Goal: among 10 crystals of space group I-4m2 that contain nitrogen, find one with a Grüneisen parameter of 0.780 within 0.010. Each candidate is calculated in turn with PBEsol using VASP. The shear modulus of each candidate is known from earlier calculations, as listed below.

```
candidate,shear modulus (GPa)
Al3PN2,70.90
Al2InAs2N,35.28
AlGa2P2N,56.31
Al3As2N,46.50
AlGa2N3,110.06
In3As2N,27.81
GaIn2N3,64.95
Al2InN3,87.91
B3AsN2,221.12
Ga3As2N,48.04
```

Earlier results for crystals of space group I-4m2 that contain nitrogen show that those with a higher shear modulus mostly have a larger Grüneisen parameter. This guides the choice.

For GaIn2N3, the first candidate, the Grüneisen parameter is 0.809.

Since the result exceeds the target, Al3As2N follows, with a lower shear modulus of 46.50 GPa, and yields 0.679.

Drawing a straight line through the last two points suggests a shear modulus of roughly 60.83 GPa, so AlGa2P2N (56.31 GPa) is next. It gives 0.776.

AlGa2P2N meets the target of 0.780 with 0.776, after three runs.